Our question is this: which biaxial strain in the (001) plane brings the density of SnPb2SeS2 (Imm2) to 7.39 g/cm³, to within 0.03 g/cm³? To find out, we run calculations with PBEsol in Quantum ESPRESSO. One practical point before we go on: calculations can be done only at -3, -1.5, 0, +1.5 and +3 %.

Our first run is at 0 %. It gives 7.24 g/cm³.

Our result is too low, so we need to move the setting. We know that stretching a crystal usually lowers its density. That points us to -1.5 %, which gives 7.38 g/cm³.

That is close enough to the target of 7.39 g/cm³, so the search stops here after two runs.